Which of 9 crystals that contain zinc has a Young's modulus of 183.6 GPa, within 3.0 GPa? We calculate the Young's modulus for one candidate at a time, using PBE+D3 in CP2K 2026.2. The following table gives the formation energy of every candidate, taken from earlier calculations.

| candidate | formation energy (eV/atom) |
|---|---|
| ZnIn2S4 (I-4) | -0.79 |
| ZnO (P4_2/mnm) | -1.42 |
| ZnO (wurtzite) | -1.45 |
| Sr2Zn4InTl (R-3m) | -0.19 |
| CsRbCaZnBr6 (F-43m) | -1.88 |
| ZnGeN2 (R3m) | -0.09 |
| Li4ZnCdCl8 (F-43m) | -1.66 |
| Cs2CaZnBr6 (Fm-3m) | -1.90 |
| ZnHg2Te3 (I-4m2) | -0.31 |

For crystals that contain zinc, earlier results show that the formation energy and the Young's modulus mostly rise together. So a higher formation energy points to a higher Young's modulus. I chose candidates with this in mind.

First we calculate ZnIn2S4. It gives 54.2 GPa. Since the result is too low, we look for a higher formation energy. ZnGeN2 has -0.09 eV/atom. Its result is 184.8 GPa. This is within the tolerance of the target. So this is the crystal we were looking for.